### Crystals of space group C222 with a chosen transverse speed of sound

Which of these 15 crystals of space group C222 has a transverse speed of sound of 2.624 km/s, within 0.100 km/s? The transverse speed of sound is calculated with MACE-MPA-0 in MACE, one candidate at a time. Earlier calculations already give the volume per atom for every candidate, as listed here.

| candidate | volume per atom (Å³) |
|---|---|
| Hf2TiRuO8 | 13.22 |
| Al8NiRhIr2 | 15.92 |
| Cr2WSi6 | 12.56 |
| CoAuSn8 | 24.25 |
| Si3Sn9O16 | 14.91 |
| CoCuSn8 | 23.49 |
| Nb2Al5Ga | 15.47 |
| GaInSb2 | 26.09 |
| CoAgSn8 | 24.36 |
| In8AgAu | 25.76 |
| MnFe2Ni5 | 11.46 |
| Ti3SnO8 | 12.40 |
| Ti2MoSi4Ge2 | 14.50 |
| Nb2MoSi6 | 14.27 |
| Ga4B2SbAsP4 | 18.79 |

For crystals of space group C222, earlier results point to a simple pattern: the volume per atom and the transverse speed of sound tend to move in opposite directions. A larger volume per atom mostly means a lower transverse speed of sound, and the choice follows from that.

The first candidate is GaInSb2, and its transverse speed of sound comes out as 1.573 km/s.

That is too low, so the next candidate has a smaller volume per atom: CoCuSn8, with 23.49 Å³. It gives 1.515 km/s.

The result for CoCuSn8 moved away from the target, against the rule of thumb, so the volume per atom is not all that counts. The search goes on. To bring the value up, a crystal with a smaller volume per atom is needed. Ga4B2SbAsP4, with a volume per atom of 18.79 Å³, gives 2.573 km/s.

That matches 2.624 km/s within the tolerance, so this crystal is the one sought, found after three runs.